The shear modulus of 13 crystals of space group I-4m2 is calculated one candidate at a time, with SevenNet-0 in SevenNet, until one comes within 1 GPa of 21 GPa. The volume per atom of each candidate, known from earlier calculations, is listed in the following table.

| candidate | volume per atom (Å³) |
|---|---|
| Sc2GeTe4 | 29.63 |
| TaVBi2O8 | 15.51 |
| SrMnNiAs2 | 19.17 |
| TaSi4Ge5 | 22.33 |
| TaInSi2O8 | 10.94 |
| In2CuPSe2 | 25.70 |
| MgZn4O5 | 12.40 |
| LuMnCoSi2 | 14.76 |
| AlIn2As2P | 26.26 |
| Al5AsP4 | 21.30 |
| Li2ScInO4 | 10.87 |
| LaNbSi2O8 | 12.17 |
| Ga2CuPSe2 | 21.93 |

The choice was guided by a trend found in earlier results for crystals of space group I-4m2: where the volume per atom is larger, the shear modulus is mostly lower.

The first calculation, for SrMnNiAs2, yields a shear modulus of 23 GPa. Since the result is too high, Al5AsP4 is chosen next for its larger volume per atom of 21.30 Å³. Its calculated value is 33 GPa. For Al5AsP4, the value departs from the target against the expected trend. This shows that other factors besides the volume per atom play a part. The search continues. Since the result is too high, In2CuPSe2 is chosen next for its larger volume per atom of 25.70 Å³. Its calculated value is 21 GPa. Its value lies within the tolerance, and it is thus the crystal sought.